Calculations with PBEsol in VASP were used to find the biaxial strain in the (0001) plane that brought the strain normal to the plane of GaBP2 (P3m1) to -0.41 %, within 0.04 %. Settings available for the runs: -1.6, -0.8, +0.8 and +1.6 %. Nothing in between could be run.

First run at -0.8 %: 0.21 %. So far the result was too high. It is known that a crystal that is stretched in a plane usually gets thinner across it. On that basis +0.8 % was chosen next. It gave -0.21 %. The last two results, joined by a straight line, put the target near +1.56 %. The next run was at +1.6 %, the closest available, and gave -0.41 %. The result lay within the tolerance, so the search stopped there.